**Matching a given band gap among crystals that contain magnesium**

This section searches 11 crystals that contain magnesium for one whose band gap is 6.283 eV, within 0.200 eV. Each candidate is calculated separately with optB88-vdW in SIESTA 5.4.2. Structural relaxation preceded these calculations and was performed with PBEsol. For each candidate, the mean atomic mass is known in advance. The values are:

```
candidate           mean atomic mass (u)
MgZn2SeS2 (P3m1)                   49.69
Mg5Cd2O7 (R-3m)                    32.74
La3Mg (Cu3Au type)                110.26
MgMn2Ni4Si (R-3m)                  49.63
MgZnAl4O8 (F-43m)                  23.26
MgTiO3 (R-3)                       24.03
CaMg2Sb2 (P-3m1)                   66.44
MgCr2O4 (I4_1/amd)                 27.47
MgSiO3 (R-3)                       20.08
MgZn2O3 (Cc)                       33.84
MgZrInRu (P4mm)                    82.85
```

In selecting candidates, use was made of the observation that crystals that contain magnesium with a higher mean atomic mass mostly have a smaller band gap, according to earlier results.

For the first candidate, La3Mg, the band gap comes out as 0.000 eV. The value falls short of the target. The next candidate therefore has a lower mean atomic mass: MgSiO3, at 20.08 u, which gives 6.179 eV. As the result lies within the tolerance, the search ended with this crystal.